For Nb3P (I-42m), we look for the pressure at which the density comes to 8.689 g/cm³, within 0.030 g/cm³. Each run is a calculation with PBEsol in the unnamed code. Calculations are available only at the following settings: 0, 5, 10 and 20 GPa.

The first run, at 0 GPa, gives 7.990 g/cm³. The value so far is too low. Since pressure raises the density, the next setting should lie on the side this indicates, so we try 5 GPa. It gives 8.176 g/cm³. If we draw a straight line through the last two results, it meets the target near 18.8 GPa. We run at 20 GPa, the closest setting available, and obtain 8.676 g/cm³. That is close enough to 8.689 g/cm³, and the search stops after three runs.